**Tuning the mean nearest-neighbour distance of CoSi2 (fluorite) through the biaxial strain in the (110) plane**

This study searches for the biaxial strain in the (110) plane that brings the mean nearest-neighbour distance of CoSi2 (fluorite) to 2.2946 Å, to within 0.0010 Å, using CHGNet 0.3.0 calculations in the chgnet package. Runs can be performed at 0, +1, +2 and +3 %, and at no settings in between.

A first calculation at +1 % returns 2.3110 Å.

The result exceeds the target, and one run is not enough to tell which way to go. At +3 %, the second run yields 2.2945 Å. The result lies within the tolerance, and the search is complete after two runs.